The question is which of 15 crystals of space group C2/m has a band gap of 5.233 eV, within 0.200 eV. The band gap is calculated with LAK in VASP 6.6.1, one candidate at a time. Each crystal structure was first relaxed with PBEsol. The present values were calculated afterwards.

The following table gives each candidate with its mean atomic mass, known beforehand.

| candidate | mean atomic mass (u) |
|---|---|
| TaAlN2O | 50.4 |
| La2AlFeO6 | 45.7 |
| Pb6Te3Se2S | 151.3 |
| VZn2AsO7 | 33.5 |
| YGaInP3 | 61.1 |
| Nb5Se2S2 | 76.3 |
| In5Sn | 115.5 |
| Ta5MoC6 | 89.4 |
| Cs4NiPdSb4 | 118.4 |
| Ta2Nb2VN5 | 66.9 |
| Ni2PdPt | 104.7 |
| V2CdO6 | 34.5 |
| Y2ScInN4 | 49.2 |
| Nb6C5 | 56.1 |
| Mg3ZnF8 | 24.2 |

Among crystals of space group C2/m, a higher mean atomic mass mostly goes with a smaller band gap. Earlier results show this. The search uses it as a guide.

The first calculation is for TaAlN2O. The result is 1.911 eV.

The last result is too low. A crystal with a lower mean atomic mass is next. This is Mg3ZnF8, with a mean atomic mass of 24.2 u. It gives 6.493 eV.

A straight line through the last two results puts the target at a mean atomic mass of about 31.4 u. Among those left, VZn2AsO7 comes nearest, at 33.5 u. It gives 2.891 eV.

After three runs, the search is closed without a result. By the guiding rule and the values obtained, the wanted crystal should have a mean atomic mass between 24.2 u and 33.5 u. No remaining candidate has a mean atomic mass in that range. The nearest value came from Mg3ZnF8, at 6.493 eV.